## Finding the share of P replaced by As that gives Al2GaP3 (Imm2) the right Young's modulus

To settle which share of P replaced by As yields a Young's modulus of 109 GPa for Al2GaP3 (Imm2), within 1 GPa, a series of PBE calculations was run in the unnamed plane-wave code. Because runs can only be performed at 0, 33.3, 66.7 and 100 %, the question comes down to choosing among these settings.

The first run, at 100 %, gives 100 GPa. Since the opening run was already at an extreme setting and fell short, the search could only move in one direction from there. It turned next to 66.7 %, which yields 107 GPa. That moved in the right direction without quite getting there, and a run further on at 33.3 % gives 113 GPa. Settings 33.3 % and 66.7 % sit next to each other in the available range, and the target of 109 GPa falls between their results. Neither is close enough to count, however. The best that can be offered is 66.7 %, which gives 107 GPa, together with a linear estimate of about 56 % for where the target would be reached.